### Density of Si2GeSn (P3m1) as a function of biaxial strain in the (0001) plane

The question here is at which biaxial strain in the (0001) plane the density of Si2GeSn (P3m1) reaches 4.214 g/cm³, within 0.010 g/cm³. We answer it with calculations using GFN1-xTB in tblite. Keep in mind that runs exist for -2, -1, 0, +1 and +2 % only.

We start at 0 %, which gives 4.097 g/cm³. The value so far is too low. Since stretching a crystal usually lowers its density, the next run moves to −2 %, which gives 4.212 g/cm³. That is close enough to the target of 4.214 g/cm³, and the search ends after two runs.